Finding the biaxial strain in the (001) plane that gives BPO4 (P1) a set density

The task is to set the biaxial strain in the (001) plane so that the density of BPO4 (P1) is 2.985 g/cm³, give or take 0.008 g/cm³. We use PET-MAD-S 1.6 calculations in UPET. The runs are limited to -3, -2, -1 and 0 %.

We begin with a run at -2 %. It gives 3.033 g/cm³.
It is known that stretching a crystal usually lowers its density. The current value is too high, so the next setting was -1 %. This run gave 2.982 g/cm³.
So the target of 2.985 g/cm³ is met within the tolerance. It took two runs.
Between the runs, interpolation gives about -1.06 % for exactly 2.985 g/cm³.